## Selecting among crystals that contain nitrogen a crystal with a prescribed longitudinal speed of sound

Using r2SCAN in VASP 6.6.1, the longitudinal speed of sound is calculated for one candidate after another, in order to find which of 12 crystals that contain nitrogen reaches 4.54 km/s within 0.20 km/s.

Earlier calculations give the following values of volume per atom for the candidates.

```
candidate  structure  volume per atom (Å³)
YScInN3         P3m1                12.909
LaN         wurtzite                21.842
TaW2N3           R32                10.430
Al6AsN5         P31m                11.885
Ti3TlN         Pm-3m                14.761
YSc2AlN4        P2/m                11.617
ScInN2        Pmn2_1                15.068
ZrTaCN        P4/mmm                11.689
In4AsN3        P-43m                18.414
GaAlN2         P-4m2                10.910
Y2ScGaN4        P2/m                12.632
Y3GaN4          R-3m                13.318
```

The choice is guided by earlier results for crystals that contain nitrogen: where the volume per atom is larger, the longitudinal speed of sound mostly takes a smaller value.

For In4AsN3, the first candidate, the calculation gives 5.00 km/s. The value is too high. Taking LaN next, whose volume per atom is 21.842 Å³ and thus larger, gives 4.57 km/s. The result matches the target of 4.54 km/s within the tolerance, so this crystal is the one looked for, found after two runs.